### Search over pressure for a set lattice parameter c in MgH2 (rutile)

For MgH2 (rutile), the question is which pressure gives a lattice parameter c of 2.98 Å, to within 0.01 Å. It is answered with PW91 calculations in VASP. The choice of setting is confined to 0, 2.5, 5 and 7.5 GPa.

The first run, at 0 GPa, gives 3.00 Å. So far the value is too high. It is known that pressure usually shortens the lattice parameters. Accordingly, 2.5 GPa is tried next and gives 2.98 Å. The result is close enough to the target, and no further runs are needed.